Selection of a crystal with a chosen band gap from crystals of space group P3m1

Which of 13 crystals of space group P3m1 has a band gap of 3.734 eV, within 0.100 eV? The band gap is calculated with r2SCAN0 in VASP, one candidate at a time. The crystal structures were relaxed beforehand with PBE. The mean atomic mass of each candidate is already known and is listed below.

```
candidate	mean atomic mass (u)
Si3PbC4	42.4
ZnSiN2	30.4
HgCdSe2	117.7
GaInAs2	83.6
Al2GaN3	27.6
MgSiN2	20.1
SiGe7	67.1
GaAlSb2	85.1
GaIn2N3	56.9
Zn3TeSeS	72.5
MgZn2HgO4	52.5
Cd3TeSeS	96.0
CsLiSO	47.0
```

The choice is guided by earlier results for crystals of space group P3m1. In these, a higher mean atomic mass mostly accompanies a smaller band gap.

The search starts with HgCdSe2, which gives 1.381 eV. The value lies below the target. Next comes GaIn2N3, which has a lower mean atomic mass, namely 56.9 u, and gives 1.854 eV. A value below the target calls for a lower mean atomic mass. The choice is MgSiN2, whose mean atomic mass is 20.1 u, and its result is 3.771 eV. This is the crystal sought. The search ends after three runs.